# Finding the share of Si replaced by Ge that gives ZnSiN2 (R-3m) a chosen lattice parameter c

For ZnSiN2 (R-3m), the lattice parameter c depends on the share of Si replaced by Ge. The search seeks a lattice parameter c of 14.925 Å, within 0.010 Å. The calculations use VASP 6.6.1 with PBEsol. The possible settings are 0, 33.3, 66.7 and 100 %. Values between them were not calculated.

The first run, at 0 %, gives 14.901 Å.

A result that is too low at an extreme setting leaves settings on one side only. The search therefore continued with 33.3 %. This run gave 14.953 Å. Neither 0 % nor 33.3 % gives a result within the tolerance, although the target of 14.925 Å lies between them. They are neighbouring settings. The closer value, 14.901 Å, belongs to 0 %. A straight line between the two results reaches the target at about 15 %.